To identify which of 13 crystals of space group Pm-3m has a volume per atom of 18.52 Å³, within 0.80 Å³, candidates are calculated singly with PBEsol in the unnamed code.

The table below gives the known mean atomic mass of each candidate.

| candidate | mean atomic mass (u) |
|---|---|
| Cu | 63.5 |
| Mg3PbO | 59.2 |
| Ga | 69.7 |
| Ca3BiN | 68.6 |
| Lu | 175.0 |
| Mn3GeN | 50.3 |
| Cr | 52.0 |
| Mn3SiN | 41.4 |
| Mo3N4 | 49.1 |
| Mn3SnN | 59.5 |
| Rb | 85.5 |
| Zn | 65.4 |
| Ca3P2 | 36.4 |

In earlier results for crystals of space group Pm-3m, the volume per atom is mostly larger when the mean atomic mass is higher. This relation is used to select the next candidate. The first candidate is Mn3SnN, with a calculated volume per atom of 11.12 Å³. Since the value falls short of the target, a crystal with a higher mean atomic mass is chosen next. This is Ga, at 69.7 u, which gives 18.83 Å³. The result agrees with the target of 18.52 Å³ within the tolerance. The search ends with this crystal.